Here we search for the biaxial strain in the (001) plane that brings the volume per atom of ZrTaNbN3 (Imm2) to 11.059 Å³ within 0.020 Å³, using PET-OMAD-S in UPET 0.3.1. Our choice is restricted to -1.2, 0, +1.2 and +2.4 %, because these are the only settings at which a run can be done.

We start at 0 % and obtain 10.904 Å³.
The current value is too low, and since stretching a crystal usually gives it more volume, we choose +1.2 % for the next run. It yields 11.054 Å³.
Since this lies within the tolerance, we stop here.